Calculations with r2SCAN in VASP determine at which strain along [111] under uniaxial stress the uniaxial stress of TiW (CsCl type) reaches −2.34 GPa, to within 0.30 GPa. The accessible settings are limited to -2.4, -1.2, +1.2 and +2.4 %.

The first run, at −2.4 %, gives −3.21 GPa.

The current value is too low, and more stretching needs more tensile stress. This points to +1.2 % as the next setting. It gives 1.99 GPa.

The target sits between the runs at −2.4 % and +1.2 %. The run at −1.2 % in between gives −1.76 GPa.

The search ends without a match. The neighbouring settings −2.4 % and −1.2 % give results on either side of −2.34 GPa, both outside the tolerance. −1.2 % comes closest, with −1.76 GPa. Linear interpolation puts the target at about −1.7 %.

All runs described above are listed below in the order they were made.

```
strain (%)  uniaxial stress (GPa)
−2.4                        −3.21
1.2                          1.99
−1.2                        −1.76
```